Calculations with GFN1-xTB in tblite 0.8.0 were used to locate the share of Ga replaced by Al at which the density of Ga8SbP7 (Cm) came to 2.63 g/cm³, within 0.07 g/cm³. Only the settings 0, 12.5, 62.5, 75 and 100 % were available for the calculations.

The search began at 62.5 %, which gave 3.19 g/cm³.

The value so far was too high, so a second calculation was performed at 100 % to determine the direction. This gave 2.64 g/cm³. The target of 2.63 g/cm³ was thus met within the tolerance, and no further runs were made.